At which pressure does the density of states near the Fermi level of Sc (hcp) reach 1.894 states/eV per atom, within 0.006 states/eV per atom? This was determined with PBEsol calculations in FLEUR. Runs are restricted to 0, 1.5, 3 and 4.5 GPa.

A value of 1.820 states/eV per atom is obtained in the first run, at 4.5 GPa. At the outermost setting the value already fell short of the target, which leaves settings on one side only. Of these, 3 GPa is run next, with a result of 1.853 states/eV per atom. Next, 1.5 GPa is chosen as the available setting nearest to 1.1 GPa, where a straight line through the last two results meets the target. It gives 1.890 states/eV per atom. That is close enough to 1.894 states/eV per atom, and the search concludes after three runs.